Which of 10 crystals that contain gallium has an effective hole mass of 0.281 mₑ, within 0.005 mₑ? This is answered by calculating the effective hole mass of one candidate at a time, with r2SCAN+D3(BJ) in GPAW 26.7.0. Structural relaxation was done beforehand with PBEsol, and the values here were calculated on those structures.

The following table collects the band gap of the candidates, as found in earlier calculations.

| candidate | band gap (eV) |
|---|---|
| AlGa3Sb2P2 (Pmm2) | 0.6 |
| Al2Ga2SbAs3 (Amm2) | 0.7 |
| GaAgTe2 (I-42d) | 0.8 |
| Al3Ga3AsP5 (Cm) | 1.8 |
| Al3Ga3As4P2 (Cm) | 1.7 |
| Ga3InP4 (P-4m2) | 1.8 |
| Li2AlGaTe4 (I-4) | 2.0 |
| Al3Ga3As2P4 (Cm) | 1.7 |
| Al4GaAs5 (Imm2) | 1.8 |
| Al2Ga3In3As8 (Pm) | 0.7 |

Within crystals that contain gallium, previous results show a link between the two properties: a larger band gap mostly means a larger effective hole mass. The next candidate is chosen with this in mind.

For the first candidate, AlGa3Sb2P2, the calculation gives 0.164 mₑ. That is below the target. The next candidate therefore has a larger band gap: Al3Ga3As4P2, at 1.7 eV, which gives 0.233 mₑ. Too low, so the next choice is Li2AlGaTe4, whose band gap is larger (2.0 eV). The result is 0.420 mₑ. To bring the result down, the search picks a crystal with a smaller band gap: Al3Ga3AsP5 (1.8 eV). It gives 0.280 mₑ. This crystal meets the target of 0.281 mₑ, which ends the search.